This search looked for the pressure that gave GaAlN2 (P-4m2) a c-axis lattice thermal conductivity at 300 K of 152 W/(m K), within 3 W/(m K). The c-axis lattice thermal conductivity at 300 K was calculated with PET-OMAD-S, using UPET 0.3.1. Runs were possible only at the settings 0, 4, 8, 12 and 16 GPa, so the calculations were limited to these values.

The first setting tried was 0 GPa, and the result was 101 W/(m K). Since the first run had been at the end of the available settings and its value was too low, the remaining candidates all lay on one side. Running 4 GPa next gave 116 W/(m K). A linear estimate based on the last two runs gave about 13.6 GPa. The run at the nearest available setting, 12 GPa, gave 143 W/(m K). A linear estimate from the last two runs put the target at about 14.7 GPa. The closest setting available was 16 GPa, and the run there gave 153 W/(m K). Since this lay within the tolerance, no further runs were needed, and four runs had been made in total.

The table below gives every run that was made, in the order in which it was done.

```
pressure (GPa),c-axis lattice thermal conductivity at 300 K (W/(m K))
0,101
4,116
12,143
16,153
```